Goal: a band gap of 0.96 eV for ZrHf2S6 (single layer), within 0.01 eV, by choosing the share of S replaced by Se. Method: HSE03, run in VASP 6.6.1. Before these calculations, all structures had been relaxed with PBEsol. Runs are available only at 0, 16.7, 58.3, 91.7 and 100 %.

The search starts at 16.7 %, which gives 1.59 eV.

We are above the target. To learn the direction, a second run is needed. At 0 % it gives 1.74 eV.

Draw a straight line through the last two results. It meets the target near 86.8 %. We run the nearest setting, 91.7 %, and get 0.96 eV.

This meets the target within the tolerance. The search took three runs.